Search over pressure for a target density of GaGe2BiS5 (P3m1)

The question addressed is at which pressure the density of GaGe2BiS5 (P3m1) reaches 5.33 g/cm³, within 0.03 g/cm³. This is answered by rev-vdW-DF2 calculations in VASP. For this question, results can be obtained at 0, 1.5, 3 and 6 GPa only.

A first run was made at 0 GPa, giving 5.08 g/cm³.

Because pressure raises the density, a value that is too low indicates on which side the next setting should lie. The run is therefore made with 1.5 GPa. It gives 5.24 g/cm³.

The linear estimate based on the last two runs is about 2.3 GPa. Since 3 GPa is the nearest available setting, it was chosen, giving 5.38 g/cm³.

Between the neighbouring settings 1.5 GPa and 3 GPa, the results pass the target of 5.33 g/cm³, yet neither is within the tolerance. It is estimated by linear interpolation that the target is reached at about 2.5 GPa. The closest value obtained is 5.38 g/cm³, with 3 GPa.